With PBEsol in GPAW 26.7.0, 9 crystals that contain germanium are calculated one at a time until a maximum zone-centre phonon frequency without LO shift within 20.00 cm⁻¹ of 473.92 cm⁻¹ is found.

The candidates and their mean nearest-neighbour distance, as obtained in earlier calculations, are set out below.

| candidate | structure | mean nearest-neighbour distance (Å) |
|---|---|---|
| Si5Ge3 | P-43m | 2.3797 |
| WSiGe | Cmmm | 2.6309 |
| SrTi2GeO6 | P4mm | 1.9421 |
| Si4GeSn | I-4m2 | 2.4160 |
| ZrGeC2 | P3m1 | 2.0336 |
| GeTeO4 | Cmmm | 1.9622 |
| RuMoGe | P-6m2 | 2.5511 |
| GeSnSeS | R3m | 2.7287 |
| MgGeN2 | I-42d | 1.9320 |

Within crystals that contain germanium, the mean nearest-neighbour distance and the maximum zone-centre phonon frequency without LO shift have so far tended to move in opposite directions, those with a larger mean nearest-neighbour distance mostly having a lower maximum zone-centre phonon frequency without LO shift. This informs the selection.

Candidate 1: MgGeN2. Result: 750.32 cm⁻¹.

The result exceeds the target. The next candidate therefore has a larger mean nearest-neighbour distance: Si5Ge3 (2.3797 Å), which gives 466.14 cm⁻¹.

This crystal is therefore the one sought, and no further candidates are examined.